Using GPAW with r2SCAN, we calculate the volume per atom of 10 crystals that contain tantalum one at a time, until one reaches 14.12 Å³ within 0.20 Å³.

For every candidate the mean atomic mass is known in advance, as listed below.

| candidate | structure | mean atomic mass (u) |
|---|---|---|
| Lu2TaNbO8 | I-4m2 | 63 |
| Zr2TaNb2N5 | Imm2 | 62 |
| TaNbAsP | Imm2 | 95 |
| TiTa3 | Cmmm | 148 |
| TaP | rock salt | 106 |
| Ta5Si3 | P6_3/mcm | 124 |
| Ta2NbN3 | R32 | 83 |
| Ta2AsP | Imm2 | 117 |
| TaMo7N8 | P3m1 | 60 |
| HfTaPd2Si4 | Pm | 86 |

Earlier results for crystals that contain tantalum show that those with a higher mean atomic mass mostly have a larger volume per atom. We use this to guide the choice of candidates.

For TiTa3, the first crystal we calculate, the volume per atom is 17.91 Å³. We are above the target, and a crystal with a lower mean atomic mass comes next: Ta2AsP, at 117 u. Its result is 16.59 Å³. Since the value is too high, the next candidate should have a lower mean atomic mass. We take TaNbAsP, with 95 u, which gives 16.69 Å³. For TaNbAsP, the value went the wrong way, contrary to the rule of thumb. The mean atomic mass evidently does not decide everything, and the search goes on. Since the value is too high, the next candidate should have a lower mean atomic mass. We take Lu2TaNbO8, with 63 u, which gives 14.02 Å³. This is close enough to the target, so we have found the crystal in question.